We have 10 point defects in crystals that contain nitrogen and want the one with a maximum gap near the Fermi level of 0.547 eV, allowing 0.100 eV. The maximum gap near the Fermi level is calculated with PBEsol in VASP 6.6.1 for one candidate at a time. From earlier calculations we already know the distance to the site's neighbours of every candidate. Here they are:

| candidate | crystal structure | defect | mean distance to neighbours (Å) |
|---|---|---|---|
| B6PN5 | R3 | O-doped, cell of 48 atoms | 1.6952 |
| YSc5N6 | Pmmm | Pb-doped, cell of 24 atoms | 2.3298 |
| AlN | zinc blende | 3.7% Ge | 1.8844 |
| YScInN3 | Imm2 | S-doped, cell of 30 atoms | 2.5500 |
| Y3Sc3InN7 | R3m | Pb-doped, cell of 42 atoms | 2.4516 |
| Al2GaInN4 | Pm | Sn-doped, cell of 32 atoms | 2.1278 |
| Si4GeSnN8 | P1 | Al-doped, cell of 28 atoms | 1.9259 |
| Ga4InN5 | I-4 | Se-doped, cell of 30 atoms | 2.3788 |
| Zr2SN2 | P6_3/mmc | As-doped, cell of 30 atoms | 2.9971 |
| YSc2InN4 | I4/mmm | S-doped, cell of 32 atoms | 2.4907 |

Earlier results tell us something useful here: among point defects in crystals that contain nitrogen, the maximum gap near the Fermi level is mostly smaller when the distance to the site's neighbours is larger. The choice of candidates follows this trend.

1. The first candidate is S-doped YSc2InN4, and its maximum gap near the Fermi level comes out as 0.441 eV.
2. The result is below the target. We therefore pick a crystal with a smaller distance to the site's neighbours, Pb-doped Y3Sc3InN7 (2.4516 Å), and get 0.541 eV.

This lies within the tolerance of the target, so we have found our crystal.